Let us find, among 13 crystals that contain rhenium, one whose density is 8.70 g/cm³ within 0.20 g/cm³. We calculate the candidates one by one with PBE+D3(BJ) in VASP.

Each candidate's mean atomic mass is known in advance and listed here.

\begin{tabular}{lrr}
\hline
candidate & structure & mean atomic mass (u) \\
\hline
ReSnTeO8 & P3m1 & 50.96 \\
Re2WMoTe8 & Pm & 139.42 \\
Re2SeS3 & P-6m2 & 91.26 \\
ReMoSe2S2 & C2/m & 84.04 \\
TaRe2SnSe3S5 & P3m1 & 89.11 \\
Re2Mo2TeSe5S2 & P3m1 & 95.91 \\
ReWS4 & P-6m2 & 83.05 \\
Hf3ReS8 & P-6m2 & 81.51 \\
ZrRe2O8 & P-3m1 & 53.79 \\
ReCl4 & P2/c & 65.60 \\
ReMoSeS3 & Pm & 76.22 \\
NbReSn2S8 & Pmm2 & 64.42 \\
Re3Se4Cl & P-1 & 113.75 \\
\hline
\end{tabular}

Among crystals that contain rhenium, a higher mean atomic mass has mostly gone with a higher density in earlier results, which tells us where to look.

The first candidate is Hf3ReS8. Its density comes out as 6.67 g/cm³.

Since the result is too low, Re3Se4Cl comes next. Its mean atomic mass of 113.75 u is higher. The calculation gives 8.66 g/cm³.

So this crystal is the one we were looking for.